There are 11 crystals of the Cu3Au type to choose from. The target is a density of states near the Fermi level of 0.334 states/eV per atom, with a tolerance of 0.040 states/eV per atom. The candidates are calculated one after another with PBE in VASP 6.6.1. The crystal structures had been relaxed with PBEsol before these calculations.

The mean atomic mass does not need to be calculated. The table lists it for every candidate.

| candidate | mean atomic mass (u) |
|---|---|
| La3Mg | 110 |
| NbCo3 | 67 |
| Co3Mo | 68 |
| NiMo3 | 87 |
| Al3Cu | 36 |
| ScIr3 | 155 |
| MnPt3 | 160 |
| CuRu3 | 92 |
| GaFe3 | 59 |
| Sc3In | 62 |
| Fe3Ge | 60 |

Among crystals of the Cu3Au type, a higher mean atomic mass mostly goes with a higher density of states near the Fermi level. This is known from earlier results. It helps us choose the next candidate. First, NiMo3 is calculated. The result is 0.806 states/eV per atom. Since the value is too high, the search moves to a lower mean atomic mass. The next candidate is Al3Cu, with 36 u. It gives 0.351 states/eV per atom. The target of 0.334 states/eV per atom is met within the tolerance. The search over crystals took two runs.